Here's the question. At what pressure does the volume per atom of LiI (rock salt) reach 25.6 Å³, within 0.2 Å³? We answer it with PBE calculations in Quantum ESPRESSO. We can't pick any setting we like. We can run at 0, 1.5, 3 and 6 GPa, and only there.

First run: 0 GPa. Result: 27.3 Å³.

So far the value is too high. We know that pressure lowers the volume per atom. So the next setting is 3 GPa. It gives 24.3 Å³.

A linear estimate from the last two runs says about 1.7 GPa. Closest available is 1.5 GPa. It gives 25.5 Å³.

That is within the tolerance. We stop here.